Among 12 crystals of space group P4/mmm that contain nitrogen, we want one whose elastic constant C33 is 382.3 GPa, within 10.0 GPa. The elastic constant C33 is calculated for each candidate in turn, with PET-OMat-S in UPET 0.3.1.

We already have the formation energy of every candidate from earlier calculations. The table sums it up.

```
candidate   formation energy (eV/atom)
Mn6Cd2CN                       -0.0569
Cd2Cu2N                         0.3512
Mn6Ga2CN                       -0.2622
La2PN                          -1.2206
ScAl2InN4                      -0.8285
YGaN2                          -0.6970
YAlN2                          -1.0779
Sr6SbPN2                       -0.8720
YInN2                          -0.7386
LuAlN2                         -1.2819
LaInN2                         -0.4467
ZrTi3Nb2N6                     -1.4747
```

Within crystals of space group P4/mmm that contain nitrogen, the elastic constant C33 is mostly lower when the formation energy is higher, based on earlier results. We lean on that here.

We start with Mn6Ga2CN. Its elastic constant C33 is 305.3 GPa. Below target, so on to YGaN2, where the formation energy is lower (-0.6970 eV/atom). It gives 281.1 GPa. YGaN2 moved us further from the target, contrary to the rule of thumb. So formation energy alone does not decide it, and we continue. We fell short, so the next pick has a lower formation energy. That is La2PN, with -1.2206 eV/atom, giving 190.1 GPa. Against the rule of thumb, La2PN ends up further from the target. Formation energy is only part of the picture, so the search goes on. We fell short, so the next pick has a lower formation energy. That is ZrTi3Nb2N6, with -1.4747 eV/atom, giving 510.1 GPa. The straight line through the two most recent results hits the target at about -1.3732 eV/atom in formation energy. Nearest remaining is LuAlN2, at -1.2819 eV/atom, giving 382.8 GPa. So this is the one, and the search ends here.